Choosing the strain along [0001] under uniaxial stress that gives ZrHf3CN3 (R3m) a wanted uniaxial stress

At which strain along [0001] under uniaxial stress does the uniaxial stress of ZrHf3CN3 (R3m) come to 1.840 GPa, within 0.400 GPa? This is answered with calculations in SIESTA, using LDA. The only settings that can be computed are -1, -0.5, +0.5 and +1 %.

At -0.5 %, the first run gives -1.889 GPa.

The last value was too low. It is known that more stretching needs more tensile stress. We therefore try +1 %. With this setting the result is 3.890 GPa.

A linear estimate from the last two runs puts the target near +0.47 %. The closest setting that can be used is +0.5 %. The run there gives 1.974 GPa.

The result falls inside the tolerance. The search is complete.

All runs from this section appear in the table below. They are given in the order in which they were made.

| strain (%) | uniaxial stress (GPa) |
|---|---|
| -0.5 | -1.889 |
| 1 | 3.890 |
| 0.5 | 1.974 |